Sought is the pressure at which Al2Cu2Ag2Au3 (P3m1) has a volume per atom of 15.819 Å³, within 0.040 Å³. Calculations with PET-OMat-S in UPET are used. Calculations can be carried out only at 0, 1.5, 3, 4.5 and 6 GPa.

A first run is made at 4.5 GPa, giving 15.343 Å³. It is known that pressure lowers the volume per atom. With the current value too low, 1.5 GPa was therefore chosen next, and 15.694 Å³ was obtained. The linear estimate based on the last two runs is 0.4 GPa. Taking the nearest available setting, 0 GPa, yields 15.891 Å³. No setting meets the target. The target of 15.819 Å³ lies between the results for the neighbouring settings 0 GPa and 1.5 GPa, but neither result is within the tolerance. The closest is 0 GPa, with 15.891 Å³. A straight-line interpolation between the two reaches the target at about 0.5 GPa.